MACE-MPA-0 calculations in MACE are used to find the pressure at which TaVO5 (P2_1/m) has a lattice parameter c of 12.4541 Å, to within 0.0200 Å. Runs are limited to 0, 5, 10 and 20 GPa.

At 0 GPa the calculation gives 12.5518 Å. Current value: too high. It is known that pressure usually shortens the lattice parameters. This points to 5 GPa as the next setting, and it gives 12.4609 Å. That lies close enough to the target of 12.4541 Å, and the search stops here after two runs.